At which biaxial strain in the (001) plane does the volume per atom of NaInO (P4/mmm) reach 17.048 Å³, within 0.050 Å³? Calculations with CHGNet 0.3.0 in the chgnet package answer this. Results can be obtained at -1.5, -0.75, 0, +0.75 and +1.5 % only.

The search begins at 0 %, which gives 17.705 Å³.

So far the value is too high. It is known that stretching a crystal usually gives it more volume. This points to -0.75 % as the next setting. The result is 17.444 Å³.

By a straight line through the last two results, the target lies at about -1.89 %. The nearest setting available is -1.5 %. There the result is 17.072 Å³.

This matches the target of 17.048 Å³ within the tolerance. The search stops here.